## Choosing one of the lead-doped crystals by its change in volume per atom

I tried to identify which of 10 lead-doped crystals has a change in volume per atom matching 7.381 % within 0.200 %. For this I ran PBE calculations in VASP 6.6.1, one candidate at a time.

Earlier calculations give the distance to the site's neighbours for every candidate. I list them below.

| candidate | crystal structure | defect | mean distance to neighbours (Å) |
|---|---|---|---|
| Al | P6_3/mmc | Pb-doped, cell of 36 atoms | 2.994 |
| AuSb2 | Pa-3 | Pb-doped, cell of 24 atoms | 2.934 |
| CdPt5As | P4/mmm | Pb-doped, cell of 28 atoms | 2.705 |
| AlGaO3 | R3 | Pb-doped, cell of 40 atoms | 2.277 |
| YAl4GaN6 | Cm | Pb-doped, cell of 24 atoms | 2.319 |
| SrCaCu2Sb2 | P-3m1 | Pb-doped, cell of 24 atoms | 2.955 |
| ZnAl2O4 | spinel | Pb-doped, cell of 28 atoms | 2.273 |
| TaAlB4 | Pmmm | Pb-doped, cell of 24 atoms | 2.605 |
| GaIn2As3 | P3m1 | Pb-doped, cell of 36 atoms | 2.832 |
| LiPd3 | Cu3Au type | Pb-doped, cell of 32 atoms | 2.838 |

My choice was guided by a trend in earlier results for lead-doped crystals: those with a larger distance to the site's neighbours mostly have a smaller change in volume per atom.

I started with Pb-doped SrCaCu2Sb2, which gave 4.723 %. To bring the result up, I went to Pb-doped TaAlB4, which has a smaller distance to the site's neighbours (2.605 Å). Its result was 7.334 %. This crystal matches the target of 7.381 % within the tolerance, which ended my search.